The question was which of these 13 crystals that contain nitrogen has a shear modulus of 31.77 GPa, give or take 5.00 GPa. I ran the candidates one by one with PET-OMat-S+D3(BJ) in UPET. The table lists the volume per atom of every candidate. These values come from earlier calculations.

```json
[
  {"candidate": "YSc5N6 (P4/mmm)", "volume per atom (Å³)": 11.804},
  {"candidate": "Sc5InN6 (P4/mmm)", "volume per atom (Å³)": 11.486},
  {"candidate": "Ca6SbAsN2 (Fm-3m)", "volume per atom (Å³)": 21.519},
  {"candidate": "Zr2BrN2Cl (R3m)", "volume per atom (Å³)": 17.836},
  {"candidate": "Mg2SiSnN4 (Ama2)", "volume per atom (Å³)": 12.234},
  {"candidate": "Ti2BrN2Cl (R3m)", "volume per atom (Å³)": 15.295},
  {"candidate": "ZnSnN2 (F-43m)", "volume per atom (Å³)": 13.707},
  {"candidate": "In2B3PN4 (Imm2)", "volume per atom (Å³)": 10.370},
  {"candidate": "SbPN2Cl4 (Cm)", "volume per atom (Å³)": 24.728},
  {"candidate": "In5As3N2 (C2)", "volume per atom (Å³)": 22.442},
  {"candidate": "Sc2Al2InN5 (R-3m)", "volume per atom (Å³)": 10.302},
  {"candidate": "Sc6AlInN8 (Pmmm)", "volume per atom (Å³)": 11.087},
  {"candidate": "ZrTi3N4Cl4 (Cmm2)", "volume per atom (Å³)": 17.160}
]
```

Among crystals that contain nitrogen, a larger volume per atom mostly goes with a lower shear modulus. That guides the choice here. I started with YSc5N6, which gave 151.27 GPa. The result was above the target. So I went to a larger volume per atom and chose In5As3N2 (22.442 Å³). That gave 31.68 GPa. That matches 31.77 GPa within the tolerance. This is the one. It took two runs.